### Tuning the maximum zone-centre phonon frequency without LO shift of VB2 (P6/mmm) by strain along [11-20] under uniaxial stress

We ask at which strain along [11-20] under uniaxial stress the maximum zone-centre phonon frequency without LO shift of VB2 (P6/mmm) reaches 927.13 cm⁻¹, within 1.00 cm⁻¹, and answer with PET-OMAD-S calculations in UPET 0.3.1. Runs are available at -0.75, 0, +0.75 and +1.5 % and at no other setting.

Our first run uses 0 % and returns 930.06 cm⁻¹.

Since the value exceeds the target and one run gives no direction, we add a run at -0.75 %. It returns 947.37 cm⁻¹.

The last change takes the value away from the target, so we calculate at +1.5 %, on the other side, and get 921.22 cm⁻¹.

A straight line through the last two runs reaches the target at about +0.99 %. The nearest available setting, +0.75 %, gives 926.67 cm⁻¹.

This falls inside the tolerance, and no further run is needed.